The target is a formation energy of -0.801 eV/atom, with a tolerance of 0.040 eV/atom, and the candidates are 8 crystals that contain yttrium. Their formation energy is calculated individually with MS-B86bl in VASP.

The following table lists the candidates together with the mean atomic mass of each, already known.

```
candidate,mean atomic mass (u)
YInCO (P6_3mc),57.93
Y6Al2O (Fm-3m),67.04
YAlCO (P6_3mc),35.97
YGe (Cmcm),80.77
YGaCO (P6_3mc),46.66
Y6Al2C (Fm-3m),66.60
YScCO (P6_3mc),40.47
Y6Al2N (Fm-3m),66.82
```

Earlier results for crystals that contain yttrium show that those with a higher mean atomic mass mostly have a higher formation energy. This guides the choice of the next candidate.

The first candidate is YAlCO, whose formation energy comes out as -1.662 eV/atom. This is too low, so a crystal with a higher mean atomic mass is taken next: YInCO, with a mean atomic mass of 57.93 u. It gives -1.109 eV/atom. A straight line through the two latest results reaches the target at a mean atomic mass near 70.16 u. With 67.04 u, Y6Al2O is the nearest remaining candidate and gives -0.789 eV/atom. The crystal thus meets the target of -0.801 eV/atom, and no further candidate is examined.